Which of 10 crystals that contain titanium reaches a formation energy of −2.561 eV/atom within 0.100 eV/atom? I address this with PBEsol calculations in VASP 6.6.1, one candidate after another. The table gives the mean nearest-neighbour distance of every candidate, as obtained in earlier calculations.

| candidate | mean nearest-neighbour distance (Å) |
|---|---|
| Sr2TiVTe6 (P-3m1) | 2.885 |
| TiSi2GeO8 (P3m1) | 1.666 |
| TiAlPtW (P4mm) | 2.676 |
| LaTi2S4I (P4/mmm) | 2.469 |
| HfTi5C2N2 (C2) | 2.095 |
| TiW6 (C2/m) | 2.705 |
| BaTi2SnO6 (Pmm2) | 2.005 |
| Ti3MoN4 (Cmmm) | 2.094 |
| ZrTi (Pmmn) | 2.972 |
| TiSnO4 (I4_1md) | 1.967 |

In earlier results for crystals that contain titanium, candidates with a larger mean nearest-neighbour distance mostly showed a higher formation energy. I choose the next candidate accordingly. I begin with LaTi2S4I and find a formation energy of −1.436 eV/atom. The value lies above the target, so I select TiSnO4, with a smaller mean nearest-neighbour distance of 1.967 Å. I find −2.416 eV/atom. The result exceeds the target. I therefore choose TiSi2GeO8, whose mean nearest-neighbour distance is smaller at 1.666 Å, and obtain −2.567 eV/atom. This crystal matches the target of −2.561 eV/atom within the tolerance, so it is the one I was looking for. The search took three runs.